# Matching a target effective hole mass within crystals that contain chlorine

Looking among 8 crystals that contain chlorine for an effective hole mass of 0.706 mₑ within 0.090 mₑ. Effective hole mass is calculated for one candidate at a time, with optB88-vdW in CP2K 2026.2. Earlier calculations give the minimum direct gap of each candidate:

```
candidate          structure  minimum direct gap (eV)
CdGe2Cl6               P-3m1                     2.72
KInBrCl                 Amm2                     2.18
ScInAsCl                 R3m                     1.59
NbSbCl8                 Cmmm                     1.11
Ti2BrN2Cl               Pmm2                     0.65
CsGeCl3     cubic perovskite                     1.09
CsSnCl3     cubic perovskite                     1.00
Ca2CdSnCl8              P4mm                     2.27
```

For crystals that contain chlorine, earlier results link a larger minimum direct gap mostly to a larger effective hole mass, which guides the next choice.

First candidate: ScInAsCl, effective hole mass 1.246 mₑ. To bring the result down, NbSbCl8 was tried, having a smaller minimum direct gap of 1.11 eV. It gives 1.053 mₑ. This is too high, so a crystal with a smaller minimum direct gap is taken next: CsSnCl3, whose minimum direct gap is 1.00 eV. It gives 0.107 mₑ. The result is too low, so CsGeCl3 follows, its minimum direct gap larger at 1.09 eV. Result 0.112 mₑ. The search ended without a match after four runs. From the results so far and the search rule, the wanted crystal should have a minimum direct gap between 1.09 eV and 1.11 eV, but no untried candidate falls in that range. The closest result was that of NbSbCl8, at 1.053 mₑ.